Share of Ge replaced by Sn as a control on the density of SiGe2C (Pmn2_1)

For SiGe2C (Pmn2_1), the goal is a density of 5.1 g/cm³ within 0.1 g/cm³, and the share of Ge replaced by Sn that gives it is sought through r2SCAN calculations in VASP. Runs are possible at 0, 37.5, 50, 87.5 and 100 % only, so the answer has to be one of these settings.

At 37.5 %, the first run yields 5.5 g/cm³. A second run at 87.5 % is needed, because the value is too high and one point alone does not show the direction. It gives 6.0 g/cm³. Moving the wrong way, the value drifted from the target, so the search turns to 0 %, which gives 5.1 g/cm³. That result lies close enough to 5.1 g/cm³, so no further run is needed.